I looked for the biaxial strain in the (0001) plane at which Ba3SrNb2O9 (P-3m1) has a density of 5.73 g/cm³, allowing 0.01 g/cm³ either way, and used PET-MAD-S 1.6 in UPET 0.3.1 for every run. The settings are limited to -1.5, 0, +1.5 and +3 %, so any run has to use one of them.

The search began at 0 %, with a result of 5.86 g/cm³. The value so far is too high. Since stretching a crystal usually lowers its density, I moved to +1.5 %, which gave 5.80 g/cm³.

A straight line through the last two runs reaches the target at about +3.2 %. The nearest setting available is +3 %, and it gave 5.73 g/cm³. Since this lies within the tolerance, no further runs were needed. The search took three runs in total.